Here the search runs over 13 crystals that contain calcium: the aim is a band gap of 1.0 eV, within 0.1 eV, and each candidate is calculated on its own with PBEsol in VASP.

The table that follows sets out the formation energy for each candidate, taken from earlier calculations.

| candidate | formation energy (eV/atom) |
|---|---|
| BaCaMg4Bi4 (P2/m) | -0.60 |
| Ca2TiMn2O8 (C2/m) | -2.59 |
| CaMg3O4 (Pm-3m) | -2.75 |
| CaMnBi2 (I4/mmm) | -0.28 |
| CaMoSnO6 (P312) | -2.19 |
| SrCaTi2O6 (I4mm) | -3.25 |
| Ba2SrCaTi4O12 (I4mm) | -3.25 |
| CaMgSi2O6 (C2/c) | -3.04 |
| Ca2NbFeO6 (P4/mmm) | -2.58 |
| Ca3PbSe4 (Pm-3m) | -1.66 |
| CaTa2Pb2 (P4/nmm) | 0.62 |
| Cs2CaV4O12 (P4/mmm) | -2.55 |
| CaCuTeO (Pmmm) | -0.72 |

Previous results for crystals that contain calcium suggest a useful rule: where the formation energy is higher, the band gap is mostly smaller. The search makes use of this. First up is BaCaMg4Bi4: its band gap comes out at 0.4 eV. The last result is too low. Going to a lower formation energy means CaCuTeO, with -0.72 eV/atom, and its result is 0.0 eV. The result for CaCuTeO moved away from the target, against the rule of thumb, so the formation energy is not all that counts. The search goes on. To bring the value up, the next choice has a lower formation energy: Ca3PbSe4, at -1.66 eV/atom, giving 1.0 eV. This crystal is the one the search set out to find.